The aim is the pressure giving Si3C2 (Imm2) a change in volume per atom of -10.4 %, within 0.4 %, found by PBE calculations in VASP. Results are available solely for 5, 10, 15 and 20 GPa.

At 5 GPa the result is -4.5 %. A value above the target at the outermost setting leaves settings on one side only. The next, 10 GPa, yields -7.7 %. A straight line through the last two runs reaches the target at about 14.2 GPa, and the nearest available setting, 15 GPa, gives -10.4 %. This meets the target within the tolerance and concludes the search.